# Tuning the transverse strain of CeSi (Pnma) by varying the strain along [010] under uniaxial stress

Using PBEsol in VASP, we searched for the strain along [010] under uniaxial stress at which CeSi (Pnma) has a transverse strain of 0.456 %, within 0.040 %. Only -1.6, -0.8, +0.8 and +1.6 % are available as settings for the runs.

A first calculation at -0.8 % yields 0.222 %.

It is known that a crystal that is stretched in one direction usually shrinks across it. The result so far was too low, so the next setting was -1.6 %. This gave 0.435 %.

This is within the tolerance, and the search ends.